### Screening of crystals that contain yttrium by mean nearest-neighbour distance

The aim was to find which of 11 crystals that contain yttrium had a mean nearest-neighbour distance of 2.692 Å, within 0.040 Å. The mean nearest-neighbour distance was calculated for one candidate at a time with PET-OMat-S in UPET.

The table below lists the known mean atomic mass of each candidate.

| candidate | structure | mean atomic mass (u) |
|---|---|---|
| ErYCu2 | Heusler | 96 |
| Y2MgCdNi | Cmmm | 75 |
| CaY2Te2Se2 | P2/m | 90 |
| YFeTe3 | cubic perovskite | 106 |
| YAl3B2N6 | P3m1 | 23 |
| Y2GeS4 | I-4m2 | 54 |
| Y2Sc2InN5 | Cm | 45 |
| YScInN3 | Imm2 | 48 |
| Y4Ti2MnCuO12 | P-1 | 38 |
| YSb | rock salt | 105 |
| YSc2InO6 | R32 | 39 |

The choice was guided by earlier results for crystals that contain yttrium, in which a higher mean atomic mass mostly went with a larger mean nearest-neighbour distance. First, Y2MgCdNi was calculated: 2.838 Å. Being too high, the result pointed to a lower mean atomic mass. Y2GeS4 (54 u) was calculated next and gave 2.713 Å. This was the crystal that was sought, and the search stopped after two runs.